The goal is a mean nearest-neighbour distance of 2.4085 Å for SiGe9 (R3m), within 0.0008 Å, by adjusting the strain along [11-20] under uniaxial stress. The runs below were done with LDA in Quantum ESPRESSO. The set of settings is fixed at -2, -1, 0, +1 and +2 %, and runs outside that set are not possible.

A first run at 0 % comes out at 2.4151 Å.

Here it helps to recall that stretching a crystal usually moves its atoms apart. The value is currently too high, so the next run uses -1 % and gives 2.4081 Å.

That falls within the tolerance around the target, which ends the search.

For reference, interpolation between the runs puts exactly 2.4085 Å at about -0.94 %.